**Searching among crystals that contain tin for a prescribed maximum zone-centre phonon frequency without LO shift**

Among 13 crystals that contain tin, the aim is a maximum zone-centre phonon frequency without LO shift of 672.3 cm⁻¹ (tolerance 30.0 cm⁻¹). Candidates are calculated one by one using SevenNet-l3i5 in SevenNet 0.13.0. Earlier calculations give the mean nearest-neighbour distance of each candidate:

| candidate | structure | mean nearest-neighbour distance (Å) |
|---|---|---|
| TiSnO2 | R-3m | 2.2538 |
| ZrTiSn2O6 | Amm2 | 2.0011 |
| Cu5AuSn6 | C2/m | 2.6508 |
| Ni3AgSn2Sb | Cm | 2.5663 |
| GeSn2C5 | P3m1 | 1.7975 |
| Ni2AuSn | P-6m2 | 2.5251 |
| Si6GeSn | P-42m | 2.4163 |
| Cu3Sn | Pmmn | 2.6362 |
| Mn2FeSn | Ama2 | 2.5029 |
| La2TiSnO6 | R-3 | 2.1130 |
| Au3Pd3Sn2 | Pmm2 | 2.8346 |
| HfTiSn2O8 | C2/m | 2.0254 |
| Si5Sn | P3m1 | 2.4156 |

Among crystals that contain tin, previous calculations indicate that those with a larger mean nearest-neighbour distance tend to have a lower maximum zone-centre phonon frequency without LO shift. The search uses this trend.

1. Starting with Cu3Sn, we obtain a maximum zone-centre phonon frequency without LO shift of 211.0 cm⁻¹.
2. Too low: the next candidate needs a smaller mean nearest-neighbour distance. La2TiSnO6, at 2.1130 Å, yields 604.2 cm⁻¹.
3. The last two results, joined by a straight line, point to a mean nearest-neighbour distance of roughly 2.0224 Å. HfTiSn2O8, with 2.0254 Å, is nearest among those left and returns 733.6 cm⁻¹.

Within the candidate set, the search yields no hit. The expected mean nearest-neighbour distance of the wanted crystal, inferred from the results and the guiding rule, lies between 2.0254 Å and 2.1130 Å. No untried candidate falls in this range. The closest computed value is 733.6 cm⁻¹, for HfTiSn2O8.